**Finding a crystal with a specified effective electron mass among crystals that contain aluminium**

Among 17 crystals that contain aluminium, one with an effective electron mass of 0.505 mₑ (within 0.020 mₑ) is sought. Candidates are calculated one after the other with AM05 in VASP.

For each candidate, minimum direct gap is already known from earlier calculations and is listed here:

| candidate | structure | minimum direct gap (eV) |
|---|---|---|
| AlBN2 | P3m1 | 5.07 |
| Y2AlGa3N6 | Cm | 1.84 |
| YAlInN3 | P3m1 | 1.91 |
| AlB2PN2 | I-4m2 | 1.09 |
| AlGaAu2S4 | I-4 | 0.38 |
| YScAl2N4 | P4/mmm | 0.36 |
| BaZrAl2O6 | P4/mmm | 2.14 |
| ScAlInN3 | P3m1 | 2.18 |
| Al3GaOs2 | C2 | 0.95 |
| LuYAl2O6 | Imm2 | 4.50 |
| Al4GaBN6 | P3m1 | 3.59 |
| ScAl2GaN4 | P4/mmm | 0.67 |
| YAl2InN4 | Cm | 2.01 |
| Y2AlIn3N6 | Cm | 0.66 |
| LuYAl2O6 | I-42m | 3.78 |
| Sc2AlIn2N5 | R-3m | 1.90 |
| SrZrAl2O6 | P4/mmm | 2.32 |

The choice was guided by a trend seen in earlier results for crystals that contain aluminium: a larger minimum direct gap mostly comes with a larger effective electron mass. A first calculation for Y2AlGa3N6 yields 0.292 mₑ. Too low a value is obtained, so the search moves to a larger minimum direct gap. Al4GaBN6, at 3.59 eV, gives 0.324 mₑ. This is too low, so a crystal with a larger minimum direct gap is taken next: AlBN2, with a minimum direct gap of 5.07 eV. It gives 0.492 mₑ. The search therefore stops here, since this is the crystal that was sought.